Task: find the biaxial strain in the (100) plane at which LiSc2Ga2 (P4/mbm) has a mean nearest-neighbour distance of 2.7160 Å (tolerance 0.0020 Å). Method: r2SCAN, in VASP. Runs can be made only at -2.4, -1.2, 0, +1.2 and +2.4 %.

The first run is at +2.4 % and gives 2.7221 Å. The value so far is too high. Since stretching a crystal usually moves its atoms apart, the next setting is +1.2 %, on the side this indicates. It gives 2.7165 Å. The result lies within the tolerance around the target 2.7160 Å. The search stops after two runs.